The question to be answered is at which biaxial strain in the (001) plane the band gap of Al2GaN3 (Immm) reaches 3.053 eV, within 0.020 eV. It is answered by calculations with r2SCAN in VASP 6.6.1. Before the values were computed, the structures were relaxed with PBE. Calculations can be carried out at the following settings only: -2, -1, 0, +1 and +2 %.

The first run, at 0 %, gives 3.141 eV. A value above the target is obtained, and a second point is needed to see the trend. At +2 %, the result is 2.879 eV. From a linear estimate based on the last two results, the target should be reached near +0.7 %. The run is therefore made at +1 %, the closest setting available, and 3.066 eV is obtained. This is within the tolerance, and the search is ended.